Using PET-OMat-S in UPET 0.3.1, we calculate the surface energy of 11 films with (001) faces one by one until one reaches 1.35 J/m², within 0.06 J/m².

Values of the mean nearest-neighbour distance for all candidates, known from earlier calculations, are given here.

<table>
<tr><th>candidate</th><th>crystal structure</th><th>film</th><th>mean nearest-neighbour distance (Å)</th></tr>
<tr><td>Ti2NbN3(001)</td><td>I4/mmm</td><td>6.4 Å</td><td>2.111</td></tr>
<tr><td>VFeSi2(001)</td><td>P2_1</td><td>9.1 Å</td><td>2.327</td></tr>
<tr><td>In2Ni3Bi2(001)</td><td>C2/m</td><td>5.1 Å</td><td>2.575</td></tr>
<tr><td>V4GaS8(001)</td><td>F-43m</td><td>4.8 Å</td><td>2.281</td></tr>
<tr><td>PdSbS(001)</td><td>P2_13</td><td>12.5 Å</td><td>2.507</td></tr>
<tr><td>PbTe(001)</td><td>rock salt</td><td>12.9 Å</td><td>3.083</td></tr>
<tr><td>CoSi(001)</td><td>P2_13</td><td>17.7 Å</td><td>2.298</td></tr>
<tr><td>ZrHfO4(001)</td><td>P2_1/c</td><td>8.1 Å</td><td>2.022</td></tr>
<tr><td>TiO2(001)</td><td>P4_2/mnm</td><td>7.4 Å</td><td>1.885</td></tr>
<tr><td>HfTi4N5(001)</td><td>I4/m</td><td>6.5 Å</td><td>2.086</td></tr>
<tr><td>PtRuSiGe(001)</td><td>P2_1</td><td>9.8 Å</td><td>2.490</td></tr>
</table>

For films with (001) faces, previous results suggest a simple guide: where the mean nearest-neighbour distance is larger, the surface energy is mostly lower. The candidates are picked with this in mind. The first calculation, for PdSbS(001), gives a surface energy of 0.39 J/m². Because this is too low, we try HfTi4N5(001), which has a smaller mean nearest-neighbour distance (2.086 Å), and obtain 1.09 J/m². The last two points, on a straight line, reach the target at a mean nearest-neighbour distance near 1.930 Å. The nearest candidate still untried is TiO2(001) (1.885 Å), which gives 1.51 J/m². A straight line through the last two results puts the target at a mean nearest-neighbour distance of about 1.962 Å. Of the candidates left, ZrHfO4(001) comes nearest (2.022 Å), and it gives 1.36 J/m². This crystal meets the target of 1.35 J/m², and the search stops after four runs.